Finding the pressure that gives Ni2HgSi (P4/mmm) a chosen mean nearest-neighbour distance

At which pressure does the mean nearest-neighbour distance of Ni2HgSi (P4/mmm) reach 2.487 Å, to within 0.003 Å? Calculations with PBE in VASP are used to find out. A run may be requested at 0, 4, 8, 12 and 16 GPa, but not at any other setting.

A first calculation at 0 GPa yields 2.501 Å.
The current value is too high. It is known that pressure usually brings the atoms closer together, so the appropriate next step is 8 GPa, for which the value is 2.471 Å.
The last two points, joined by a straight line, reach the target at about 3.7 GPa. The closest available setting, 4 GPa, gives 2.486 Å.
Since this is close enough to 2.487 Å, the search ends at this point.

Below, the runs just described are listed in the order in which they took place.

```
pressure (GPa),mean nearest-neighbour distance (Å)
0,2.501
8,2.471
4,2.486
```